For Al2O3 (R-3c), the thickness of a film with (0001) faces is varied until the electron affinity reaches 1.21 eV, within 0.01 eV. Each value comes from PBE0@PBE in GPAW 26.7.0. All calculations start from structures relaxed with PBEsol. Only the settings 6.5, 8.7, 10.8 and 13 Å are available for runs.

Starting at 10.8 Å, the result is 1.03 eV. Too low, but one run alone gives no direction. A second run at 8.7 Å gives 1.07 eV. The last step went the right way but not far enough, so the next run is at 6.5 Å. It gives 1.21 eV. The result lies within the tolerance, and the search ends after three runs.